Which of 12 films that contain antimony attains an electron affinity of 3.648 eV, within a tolerance of 0.030 eV? Candidates are calculated in turn, at the PBE+D3(BJ) level in CP2K. The calculations start from structures that had been relaxed with PBEsol. Earlier calculations give the band gap of each candidate, as listed in the table below.

```
candidate,crystal structure,film,band gap (eV)
In5Sb2As3(11-20),R3m,4.4 Å,1.34
KSbO2(001),C2/c,6.9 Å,1.89
CaCd2Sb2(10-11),P-3m1,7.1 Å,0.83
CuSbS2(100),Pnma,9.0 Å,0.34
NaSbTeSe(11-20),R3m,10.6 Å,0.80
In2SbP(11-20),R3m,4.4 Å,1.49
In2SbAs(11-20),R3m,11.2 Å,0.60
AlInB2Sb4(010),Cm,8.1 Å,0.38
Al2GaSb2As(100),Imm2,8.5 Å,0.85
In5SbAs3P(11-20),R3m,8.7 Å,0.90
Al2Ga2SbAs3(11-20),R3m,10.2 Å,0.52
Ga3Sb2As(100),I-4m2,4.2 Å,0.76
```

In earlier results for films that contain antimony, the band gaps and electron affinities have mostly moved in opposite directions, a larger band gap usually meaning a smaller electron affinity. The selection follows this pattern. Starting with In2SbP(11-20), one obtains an electron affinity of 3.567 eV. The value lies below the target, and In5Sb2As3(11-20), whose band gap of 1.34 eV is smaller, is tried next. The result is 3.625 eV. This is the crystal that was looked for, and no further candidates need be examined.